## How to set the pressure so that InCu2Ag (F-43m) reaches a chosen density

The question is at which pressure the density of InCu2Ag (F-43m) reaches 9.762 g/cm³, within 0.030 g/cm³. I answered it with r2SCAN calculations in the unnamed plane-wave code. Only the following settings are available for the runs: 0, 2, 4, 6 and 8 GPa.

A first calculation at 0 GPa comes out at 9.402 g/cm³. At this point the result is too low. The physics helps here: pressure raises the density. So 4 GPa is the sensible next step, and it returns 9.707 g/cm³. Right direction, not far enough yet. The run at 6 GPa gives 9.847 g/cm³. So the search finishes without a setting that works. The target 9.762 g/cm³ lies between the values for the adjacent settings 4 GPa and 6 GPa, and neither is within tolerance. 4 GPa is the nearer of the two at 9.707 g/cm³. Drawing a straight line between them gives an estimate of about 4.8 GPa.